The aim is to find the biaxial strain in the (0001) plane at which the volume per atom of CoNiSi4 (R-3m) reaches 12.833 Å³, to within 0.030 Å³. Calculations with PBEsol in VASP 6.6.1 are used for this. Runs can be performed only at -2, -1, 0, +1 and +2 %.

The first run, at 0 %, gives 12.647 Å³. With the result too low and given that stretching a crystal usually gives it more volume, the search moves to +2 %: 13.000 Å³.

A linear estimate from the last two runs puts the target near +1.1 %. The closest setting available, +1 %, gives 12.822 Å³. That is close enough to 12.833 Å³, and the search finishes here.